# Which of the crystals that contain titanium has the wanted longitudinal speed of sound

The question is which of 13 crystals that contain titanium has a longitudinal speed of sound of 4.68 km/s, within 0.20 km/s. We calculate the longitudinal speed of sound one candidate at a time, with PET-OMAD-S in UPET.

From earlier calculations we already know the mean nearest-neighbour distance of every candidate. They are collected here.

```json
[
  {"candidate": "TiNb2Mo3N6", "structure": "P3m1", "mean nearest-neighbour distance (Å)": 2.16},
  {"candidate": "Ti3AlN4", "structure": "P3m1", "mean nearest-neighbour distance (Å)": 1.94},
  {"candidate": "Ti4AlGaC2", "structure": "P-3m1", "mean nearest-neighbour distance (Å)": 2.28},
  {"candidate": "TiTaAl2", "structure": "Pmmm", "mean nearest-neighbour distance (Å)": 2.78},
  {"candidate": "TiMoC", "structure": "I-4m2", "mean nearest-neighbour distance (Å)": 2.04},
  {"candidate": "Hf2TiIrSi4", "structure": "Pm", "mean nearest-neighbour distance (Å)": 2.50},
  {"candidate": "ZrTiSn2S8", "structure": "C2/m", "mean nearest-neighbour distance (Å)": 2.48},
  {"candidate": "SrTiB4C4", "structure": "P4/m", "mean nearest-neighbour distance (Å)": 1.74},
  {"candidate": "Ti3InN4", "structure": "Pm-3m", "mean nearest-neighbour distance (Å)": 2.17},
  {"candidate": "TiNbSi3Ge", "structure": "C2", "mean nearest-neighbour distance (Å)": 2.56},
  {"candidate": "Ti2Ta2VC5", "structure": "R-3m", "mean nearest-neighbour distance (Å)": 2.15},
  {"candidate": "Ti3Ta3Si2B", "structure": "P31m", "mean nearest-neighbour distance (Å)": 2.50},
  {"candidate": "HfTi3C4", "structure": "Pm-3m", "mean nearest-neighbour distance (Å)": 2.20}
]
```

Earlier results for crystals that contain titanium show that those with a larger mean nearest-neighbour distance mostly have a lower longitudinal speed of sound, and this guides the choice. We start with ZrTiSn2S8, which gives 4.25 km/s. Too low. The next candidate, HfTi3C4, has a smaller mean nearest-neighbour distance of 2.20 Å and gives 7.55 km/s. The result exceeds the target. Next comes Ti4AlGaC2, with a larger mean nearest-neighbour distance of 2.28 Å, and it gives 7.44 km/s. After three runs, the search ends without a match. Going by the results so far and the rule we used to guide the search, the crystal we want should have a mean nearest-neighbour distance between 2.28 Å and 2.48 Å. None of the untried candidates lies in that interval. The closest result was that of ZrTiSn2S8, at 4.25 km/s.